For IrSn (NiAs type), I searched for the biaxial strain in the (0001) plane that gives a Drude plasma energy of 6.149 eV within 0.020 eV, using calculations with PBEsol in VASP 6.6.1. My calculations are limited to the settings -1.6, -0.8, 0, +0.8 and +1.6 %.

For a starting point I chose +0.8 %. This gave 6.260 eV.

The first result was too high. To see which direction would bring it down, I also calculated at +1.6 % and got 6.159 eV. Since this lies within the tolerance, I took it as the final result and stopped.